We look for a crystal with a minimum direct gap of 3.36 eV, allowing 0.10 eV. There are 13 candidates, all crystals that contain germanium. The calculations use PBE+D3(BJ) in VASP 6.6.1, one candidate at a time. Relaxation of the structures was done earlier, with PBEsol. The mean atomic mass of each candidate is already known:

```
candidate  structure  mean atomic mass (u)
GeSnO4        P2_1/c                 42.56
SiGe9            R3m                 68.18
MgGeO3           R-3                 28.99
Si3GeO8           C2                 23.74
SiGeN2O         P2_1                 28.95
Ge2SiN4          R3m                 32.77
In2SiGeO7         Cm                 40.21
Si3Ge3N8          Pm                 29.59
ZnCdGeO4        Imma                 44.92
SiGe3O8          R-3                 31.16
SiGeO4            C2                 27.45
GeO2          P3_221                 34.88
SiGe2SnO8       Imm2                 35.00
```

Earlier results for crystals that contain germanium help here. In these, the minimum direct gap is mostly smaller when the mean atomic mass is higher.

1. We begin with SiGe2SnO8 and get 1.77 eV.
2. The result is below the target. We pick a crystal with a lower mean atomic mass. This is Si3GeO8, at 23.74 u. It gives 4.62 eV.
3. Draw a straight line through the last two results. It meets the target at a mean atomic mass of about 28.72 u. So we try SiGeN2O, whose mean atomic mass is 28.95 u. It gives 3.76 eV.
4. From the last two results, a straight line points to a mean atomic mass near 31.37 u. SiGe3O8 is nearest among the rest, at 31.16 u. It gives 1.66 eV.
5. Too low. Next is MgGeO3, whose mean atomic mass is lower (28.99 u). The result is 4.12 eV.
6. This is too high, so we need a higher mean atomic mass. Si3Ge3N8 has 29.59 u. Its result is 3.37 eV.

This crystal matches the target. The search ends.